**Finding a target band gap among crystals that contain silver**

Search among 12 crystals that contain silver for a band gap of 2.9 eV, within 0.1 eV. Each band gap is calculated separately, with HSE06@PBE in GPAW. The geometries come from an earlier relaxation with r2SCAN. The mean atomic mass of each candidate is already known:

\begin{tabular}{lrr}
\hline
candidate & structure & mean atomic mass (u) \\
\hline
Ag2PtCl6 & Fm-3m & 69.3 \\
Cs2InAgCl4F2 & I4/mmm & 66.8 \\
AgNO3 & R-3c & 34.0 \\
InAgTeS & I2\_12\_12\_1 & 95.6 \\
GaAgO2 & R-3m & 52.4 \\
Ag5Cl4F & I4/mmm & 70.0 \\
Ag2SO4 & Fddd & 44.5 \\
Na4Ag4Te2SeS & I4mm & 74.1 \\
KAgCl2 & P-3m1 & 54.5 \\
SrAgHS & P4/nmm & 57.1 \\
Ag3SBr & R3 & 87.1 \\
YAg3Br6 & Fm-3m & 89.2 \\
\hline
\end{tabular}

In crystals that contain silver, the band gap is mostly smaller where the mean atomic mass is higher. Earlier results show this, and we use it to choose. For AgNO3, the first candidate, the calculation gives 3.4 eV. Too high. Next comes a crystal with a higher mean atomic mass, Ag2SO4 (44.5 u). Result: 2.9 eV. The tolerance is met, so this is the crystal we wanted.